We used VASP 6.6.1 with r2SCAN to work out which biaxial strain in the (0001) plane gave ZrHfAl4C5 (R3m) a mean nearest-neighbour distance of 2.0957 Å, allowing 0.0010 Å either way. Only the settings -1.5, -0.75, 0, +0.75 and +1.5 % are admissible for the calculations.

We started at 0 % and got 2.0821 Å. At this point the value was too low. We knew that stretching a crystal usually moves its atoms apart, so we moved to +0.75 %, which gave 2.0889 Å. Joining the last two results with a straight line pointed to about +1.50 % for the target. The run at +1.5 %, the nearest available setting, gave 2.0957 Å. So we had hit the target within the tolerance and stopped.